We calculate the effective hole mass of 9 crystals of space group Cm one by one with PBE in VASP until one lands within 0.02 mₑ of 0.45 mₑ.

Earlier calculations supply the band gap for every candidate. The table collects these values.

```
candidate      band gap (eV)
Si2Sn2SO7              0.799
Al2Ga3Sb2As2P          0.331
Mg3Hg3SeS5             0.663
LuY3O6                 4.234
Al3GaIn4N8             0.712
Ga2B2PN3               1.046
Lu4S5O                 1.843
Al3B3Bi2SbAs3          0.431
SiGe2Sn3C6             1.170
```

The choice draws on earlier results for crystals of space group Cm: where the band gap is larger, the effective hole mass is mostly larger as well.

1. First, Mg3Hg3SeS5 yields 0.27 mₑ.
2. To raise the value, we pick a crystal with a larger band gap, Ga2B2PN3 at 1.046 eV. It gives 0.45 mₑ.

This crystal satisfies the target of 0.45 mₑ within the tolerance, and the search closes after two runs.